## Identifying a candidate with the required density among crystals that contain oxygen

The aim is to find which of 15 crystals that contain oxygen has a density of 5.8 g/cm³, to within 0.2 g/cm³. The density is calculated for one candidate at a time with r2SCAN in VASP 6.6.1.

The search is guided by the mean atomic mass, which is already known for all candidates:

| candidate | structure | mean atomic mass (u) |
|---|---|---|
| CoPb2TeO6 | Fm-3m | 70 |
| KScNb2O6 | P4/mmm | 37 |
| Ca2VInO6 | P4/mmm | 34 |
| Zn2SiSnO6 | P2_1/c | 37 |
| MgZn2CdO4 | R3m | 41 |
| Y2TaAs3O | Immm | 86 |
| NaTiO3 | P4mm | 24 |
| Hf2TaAlO8 | I-4 | 58 |
| TiTaPb2O6 | P4/mmm | 74 |
| GaInO3 | R3m | 47 |
| Y3AlO6 | R-3 | 39 |
| Ca8Bi3PO2 | Amm2 | 72 |
| VFeO4 | Cmcm | 28 |
| SbNO | Cc | 51 |
| Ba2SrTi3O9 | Amm2 | 43 |

For crystals that contain oxygen, previous results indicate that the density is mostly higher where the mean atomic mass is higher, and the search makes use of this.

1. A first calculation, for GaInO3, returns 6.3 g/cm³.
2. With the value above the target, a candidate with a lower mean atomic mass is needed, and Ba2SrTi3O9 (43 u) gives 5.7 g/cm³.

This is the crystal that was sought, and the search ends here.